Screening of crystals that contain manganese for a given band gap on the k-point mesh

Calculations with PBE+U in VASP 6.6.1 are made for one candidate at a time to find which of 12 crystals that contain manganese has a band gap on the k-point mesh of 2.4 eV to within 0.1 eV. A gap below 0.1 eV counts as zero.

For each candidate, the formation energy from earlier calculations is as follows.

| candidate | formation energy (eV/atom) |
|---|---|
| CsNa2Mn2F7 (I4/mmm) | −2.94 |
| Mn4Cr3CdO12 (R-3) | −1.91 |
| Li2MnP2O8 (C2/c) | −2.51 |
| K2MnFeF6 (P2_1/m) | −2.92 |
| Rb3MnFe2F9 (P4/mmm) | −2.87 |
| BaTm2MnO5 (I4/mcm) | −3.28 |
| NbMnBi3O9 (P2_1) | −2.05 |
| Hf3MnO4F6 (Fm-3m) | −3.78 |
| K2Mn2Bi2O7 (P-3m1) | −1.71 |
| LiV3Mn2O8 (C2/m) | −2.39 |
| KMgMnF6 (Imma) | −3.23 |
| Mn4Ni3PbO12 (R-3) | −1.53 |

For crystals that contain manganese, earlier results link a higher formation energy to a mostly smaller band gap on the k-point mesh. The next candidate is chosen on that basis.

Hf3MnO4F6 is calculated first and gives 3.5 eV. Too high. Moving to a higher formation energy, KMgMnF6 (−3.23 eV/atom) is calculated and yields 2.0 eV. A straight line through the last two results puts the target at a formation energy of about −3.38 eV/atom. Of the remaining candidates, BaTm2MnO5 (−3.28 eV/atom) is nearest. It gives 2.9 eV. Search closed without a match. From the results so far and the rule guiding the search, the wanted crystal should have a formation energy between −3.28 eV/atom and −3.23 eV/atom, yet none of the untried candidates falls in that range. The closest result was that of KMgMnF6, at 2.0 eV.